# Screening of crystals of the Cu3Au type for a prescribed density

Among 12 crystals of the Cu3Au type, one with a density of 10.7 g/cm³ within 0.3 g/cm³ is searched for. Each candidate is calculated in turn with PBE using the unnamed plane-wave code.

The candidates are listed with their known mean atomic mass.

| candidate | mean atomic mass (u) |
|---|---|
| PbP3 | 75.0 |
| Sc3Re | 80.3 |
| Ca3Si | 37.1 |
| EuFe3 | 79.9 |
| K3Sc | 40.6 |
| Zr3Mn | 82.2 |
| BeC3 | 11.3 |
| Tl3Cu | 169.2 |
| LaMn3 | 75.9 |
| Ga3S | 60.3 |
| Si3B | 23.8 |
| Sb3P | 99.1 |

The choice is guided by a trend seen in earlier results for crystals of the Cu3Au type: the mean atomic mass and the density mostly rise together.

The search starts with Sb3P, for which 6.7 g/cm³ is obtained.

The result is too low. Tl3Cu, whose mean atomic mass is higher at 169.2 u, follows and gives 10.7 g/cm³.

This crystal is therefore the one that was sought, and the search ends.